## Finding a crystal with a target minimum direct gap among crystals that contain gallium

This search runs through 13 crystals that contain gallium, one TPSS calculation in VASP at a time, until a minimum direct gap of 1.9 eV, within 0.1 eV, turns up. The mean atomic mass of every candidate is already known, as the table below lists.

| candidate | mean atomic mass (u) |
|---|---|
| CaGaSnH (P3m1) | 57.38 |
| Sc2GaInS6 (P-6m2) | 46.68 |
| Al2Ga3InAs6 (P3m1) | 68.96 |
| Al7GaN8 (Pmm2) | 23.17 |
| ScGaN2 (R-3m) | 35.67 |
| Ga3B2N5 (I-4m2) | 30.08 |
| Al2GaN3 (I4/mmm) | 27.62 |
| Ga3InO6 (Cm) | 42.00 |
| GaInP2 (P-4m2) | 61.62 |
| GaInN2 (R-3m) | 53.14 |
| Ga3As2P (Imm2) | 65.00 |
| AlGaIn2N4 (Pm) | 47.80 |
| Ba2TaGaO6 (P4/mmm) | 62.13 |

Earlier data on crystals that contain gallium suggest that the mean atomic mass and the minimum direct gap move apart: a higher mean atomic mass mostly comes with a smaller minimum direct gap. The choice of candidates follows this.

For Ga3As2P, the first candidate, the calculation returns 0.9 eV. Too low. We turn to GaInN2, whose mean atomic mass is lower at 53.14 u, and obtain 0.7 eV. Against expectation, GaInN2 takes the result further from the target. The mean atomic mass clearly does not settle everything, and the search goes on. Since the value lies below the target, we choose ScGaN2 for its lower mean atomic mass, 35.67 u. Its result is 2.7 eV. A linear estimate places the target at a mean atomic mass of about 42.66 u. The candidate nearest to that is Ga3InO6, at 42.00 u, and it gives 1.9 eV. That matches the target of 1.9 eV, and the search ends after four runs.